Which of 12 crystals with the Heusler structure has an elastic constant C12 of 170.7 GPa, within 4.0 GPa? We calculate the elastic constant C12 for one candidate at a time, with SevenNet-l3i5 in SevenNet.

Earlier work gives us the mean nearest-neighbour distance for all candidates. The table collects them.

```
candidate  mean nearest-neighbour distance (Å)
MgNi2Sn                                 2.6668
AlNiCu2                                 2.4989
CdNi2Ru                                 2.6180
AuPt2Sn                                 2.8457
ZnAg2Ge                                 2.8466
MnPd2Sb                                 2.8023
ScTaFe2                                 2.6647
ZrAlCu2                                 2.7041
AlFe2Mo                                 2.5351
Co2PdGe                                 2.5497
Cr2CoPb                                 2.7064
MnCo2Sb                                 2.6086
```

For crystals with the Heusler structure, earlier results link the two properties: when the mean nearest-neighbour distance is larger, the elastic constant C12 is mostly lower. We choose candidates with this in mind.

The search begins with Cr2CoPb, at an elastic constant C12 of 113.7 GPa. The value falls short. We choose Co2PdGe, whose mean nearest-neighbour distance of 2.5497 Å is smaller. The calculation yields 225.1 GPa. Fit a straight line to the last two results. The target sits at a mean nearest-neighbour distance of about 2.6262 Å. CdNi2Ru, with 2.6180 Å, is the best match left and yields 164.3 GPa. We draw a straight line through the last two points. It predicts the target near a mean nearest-neighbour distance of 2.6108 Å. The closest remaining candidate is MnCo2Sb (2.6086 Å). Its result is 168.5 GPa. That matches the target of 170.7 GPa, and we stop here after four runs.